This brief records a search for the share of Ni replaced by Pt that brings the Debye temperature of Ni4W (I4/m) to 363.17 K, to within 4.00 K, using PET-OMat-S as implemented in UPET 0.3.1. Calculations are available only at the following settings: 25, 50, 75 and 100 %.

The first run, at 50 %, gives 329.86 K. Since the value is too low and the direction is not yet known, 100 % is tried next. The result is 289.55 K. On a linear estimate from the last two runs, about 9 % is required. The run at 25 %, closest to this, gives 360.90 K. The value is sufficiently close to the target of 363.17 K, and the search is complete after three runs.